Goal of this workflow: a minimum direct gap of 1.98 eV (within 0.04 eV) for AlGa2P3 (P3m1), reached by adjusting the biaxial strain in the (0001) plane. Each run is a PBE+D4 calculation in VASP 6.6.1. The set of settings that can be run is fixed to -1.2, 0, +1.2 and +2.4 %.

At +2.4 %, the first calculation comes out at 1.27 eV. With the first run at the end of the range already too low, every remaining candidate lies on one side. The workflow picks +1.2 % and obtains 1.55 eV. Going by a straight line through the two latest results, the target should be at roughly -0.6 %. So we take -1.2 %, the nearest available, and obtain 1.99 eV. Since the value is within the tolerance, the workflow stops at this point.

Every run so far appears in the table below, in the order in which it was made.

```
strain (%)  minimum direct gap (eV)
2.4                            1.27
1.2                            1.55
-1.2                           1.99
```